For BN (wurtzite), we search for the strain along [11-20] under uniaxial stress that brings the mean nearest-neighbour distance to 1.5526 Å. A result within 0.0010 Å counts as a match. The method is PET-OMAD-S, and the program is UPET 0.3.1. The runs are limited to -2.4, -1.6, -0.8 and 0 %.

At 0 %, the first run gives 1.5587 Å. The value so far is too high. We know that stretching a crystal usually moves its atoms apart. So the next run used −1.6 %. It gave 1.5456 Å. The last two runs give a linear estimate of about −0.75 %. The nearest available setting is −0.8 %. It gives 1.5520 Å. This result is within the tolerance. The search took three runs in total.